Finding the biaxial strain in the (0001) plane that sets the density of CrGeTe3 (R-3)

Goal: the biaxial strain in the (0001) plane where CrGeTe3 (R-3)'s density comes to 6.197 g/cm³, within 0.006 g/cm³. Calculations are done with SevenNet-l3i5+D3(BJ) in SevenNet. Runs are possible only at -2, -1, 0, +1 and +2 %.

At +1 %, the first run gives 6.217 g/cm³. At this point the value is too high. The next setting follows from a known fact: stretching a crystal usually lowers its density. So we take +2 %. This gives 6.198 g/cm³. This is within the tolerance. The search ends.